For AlPt3 (Cu3Au type), runs with SevenNet-0 in SevenNet search for the biaxial strain in the (110) plane that brings the volume per atom to 15.32 Å³, within 0.02 Å³. Sampling is restricted to -1.6, -0.8, 0, +0.8 and +1.6 %, with nothing in between.

A first calculation at 0 % returns 15.11 Å³. Next is +0.8 %, chosen because stretching a crystal usually gives it more volume and the value so far is too low. It gives 15.20 Å³. By a linear estimate, the target lies at about +1.87 %. Running at the nearest setting, +1.6 %, yields 15.31 Å³. This falls within the tolerance, so the search for 15.32 Å³ ends with three runs.